This search looked for the biaxial strain in the (0001) plane that brought the density of Ca5ZnO6 (P-6m2) to 3.00 g/cm³, with a tolerance of 0.01 g/cm³, using PBE in Quantum ESPRESSO 7.5. The set of settings at which runs could be made was restricted to -1.5, 0, +1.5 and +3 %.

At +1.5 %, the first run gave 3.07 g/cm³. The current value was too high, and stretching a crystal usually lowers its density. Accordingly, +3 % was chosen as the next setting. Its run gave 3.01 g/cm³. This value was accepted as within the tolerance, which ended the search.